Our goal is to find, among 9 crystals that contain lanthanum, a crystal with a mean nearest-neighbour distance of 3.53 Å, to within 0.03 Å. The mean nearest-neighbour distance is calculated with PBEsol in SIESTA, one candidate at a time.

To guide the choice we have the mean atomic mass for all candidates, as listed here.

```
candidate	structure	mean atomic mass (u)
La3Sn	Cu3Au type	133.86
LaAl2BiO6	Fm-3m	49.78
LaRu2SbO6	R3	55.88
BaLaAl2Ge2	Pmm2	79.24
BaLaInO4	I4mm	65.01
LaTi2BiO6	R32	53.96
Rb2LaAgCl6	Fm-3m	63.04
LaCO	C2/m	55.64
LaScP2	P4/mmm	61.45
```

For crystals that contain lanthanum, earlier results suggest that a higher mean atomic mass mostly goes with a larger mean nearest-neighbour distance. That tells us which candidate to try.

The first candidate is BaLaInO4, which gives 2.22 Å. This is below the target. The next crystal is La3Sn, whose mean atomic mass of 133.86 u is higher. It gives 3.52 Å. That matches the target of 3.53 Å, and we can stop after two runs.